### Choice of the biaxial strain in its plane for a wanted band gap in GeTe (single layer)

The biaxial strain in its plane is sought at which the band gap of GeTe (single layer) reaches 0.81 eV, within 0.03 eV. This is answered by calculations with PBE in FLEUR. For the structures, an earlier relaxation with PBEsol was used. Calculations can be carried out at -1.5, 0, +1.5 and +3 %, and at no other settings.

At 0 %, a first value of 0.63 eV is obtained. The value is too low. Which way to go cannot be told from one run. A second run at -1.5 % gives 0.37 eV. The target is placed at about +1.0 % by a straight line through the last two runs. The run at +1.5 %, the nearest setting, gives 0.81 eV. With this, the tolerance is met after three runs. No further runs are made.